For TiWO4 (Cmmm), the task is to locate the biaxial strain in the (001) plane that gives a strain normal to the plane of -0.644 %, with a tolerance of 0.100 %. The runs are done with PBEsol in VASP. It is worth keeping in mind that the runs are limited to a fixed set of settings, namely -1.5, -0.75, +0.75 and +1.5 %.

At -0.75 %, the starting point, the result is 0.696 %.

As a crystal that is stretched in a plane usually gets thinner across it, and the present value is too high, the search moves towards +0.75 %. With this setting we obtain -0.641 %. This result is close enough to the target of -0.644 %, and the search stops after two runs.